A survey of crystals of three elements for a target minimum direct gap

Calculations with GPAW 26.7.0, using GLLB-SC, are performed candidate by candidate in order to find which of 13 crystals of three elements has a minimum direct gap of 1.183 eV, within 0.200 eV. Structural relaxation had been carried out in advance with PBEsol. The table below gives the mean atomic mass of each candidate, which is known in advance.

| candidate | structure | mean atomic mass (u) |
|---|---|---|
| Ga4Te3Se3 | C2 | 89.9 |
| Al2InSb3 | Imm2 | 89.0 |
| Pb6Te5Se | P2/m | 163.3 |
| Si3GeO8 | P-4 | 23.7 |
| HfPtSi | half-Heusler | 133.9 |
| Pb2SeS | P4/nmm | 131.4 |
| GaBAs2 | P-4m2 | 57.6 |
| GaAlN2 | Pm | 31.2 |
| Ca5As3H | P6_3/mcm | 47.4 |
| Sr2IN | R-3m | 79.0 |
| Zn5CdSe6 | P3m1 | 76.1 |
| GaIn2P3 | Imm2 | 65.4 |
| Ti2GeO6 | C222 | 29.4 |

In earlier results for crystals of three elements, the mean atomic masses and minimum direct gaps have mostly moved in opposite directions, a higher mean atomic mass usually meaning a smaller minimum direct gap. The selection follows this pattern.

For GaAlN2, the first crystal calculated, the minimum direct gap is 4.019 eV. This is too high, so a crystal with a higher mean atomic mass is taken next: Sr2IN, whose mean atomic mass is 79.0 u. It gives 4.146 eV. Against expectation, Sr2IN lies further from the target than before, which shows that the mean atomic mass alone does not decide the outcome. We proceed with the search. To lower the result, a candidate with a higher mean atomic mass is needed, and Pb2SeS (131.4 u) is calculated next, giving 0.799 eV. The value lies below the target, and Ga4Te3Se3, whose mean atomic mass of 89.9 u is lower, is tried next. The result is 1.118 eV. This is the crystal that was sought, and the search ends after four runs.